# Matching a target substitution energy among gallium-doped crystals that contain germanium

The aim was to find which of 9 gallium-doped crystals that contain germanium had a substitution energy of 0.359 eV, within 0.040 eV. The substitution energy was calculated with PET-OMat-S in UPET 0.3.1, one candidate at a time. Earlier calculations had already given the change in volume per atom of every candidate. These values were as follows.

| candidate | crystal structure | defect | change in volume (%) |
|---|---|---|---|
| Co4Si3Ge | R3 | Ga-doped, cell of 32 atoms | -0.04 |
| Si14GePb | P-42m | Ga-doped, cell of 32 atoms | 0.68 |
| Ge2SnTe2Se | P3m1 | Ga-doped, cell of 24 atoms | -0.68 |
| ThNi2Ge2 | I4/mmm | Ga-doped, +0.75% biaxial strain in the (001) plane, cell of 25 atoms | -0.02 |
| SiGe3O8 | C2/m | Ga-doped, cell of 48 atoms | 1.91 |
| Ti4Si3Ge | Fmmm | Ga-doped, cell of 32 atoms | -0.52 |
| CdCu2GeTe4 | I-42m | Ga-doped, cell of 40 atoms | -0.41 |
| Pt2Ge | P-62m | Ga-doped, cell of 27 atoms | -0.16 |
| ZrSi2Ge3N8 | Imm2 | Ga-doped, cell of 28 atoms | 0.50 |

The choice of candidates followed earlier results for gallium-doped crystals that contain germanium, in which a larger change in volume per atom mostly came with a higher substitution energy. The first candidate was Ga-doped Ti4Si3Ge, with a substitution energy of 0.054 eV. The result fell short of the target, and Ga-doped CdCu2GeTe4, whose change in volume per atom was -0.41 %, was chosen for its larger change in volume per atom. It gave 0.386 eV. This crystal was the one sought, and no further candidates were examined.